Calculations with PBE in VASP 6.6.1 determine the pressure at which Ti3Ta2Nb2N7 (R3m) has a lattice parameter a of 3.038 Å, to within 0.002 Å. Runs are available only at 0, 3, 6 and 12 GPa.

First run, at 3 GPa: 3.049 Å. The result so far is too high, and pressure usually shortens the lattice parameters. This points to 12 GPa, which gives 3.020 Å. The last two runs, joined by a straight line, put the target near 6.4 GPa. The run at 6 GPa, the closest setting available, gives 3.039 Å. This is within tolerance. The search ends.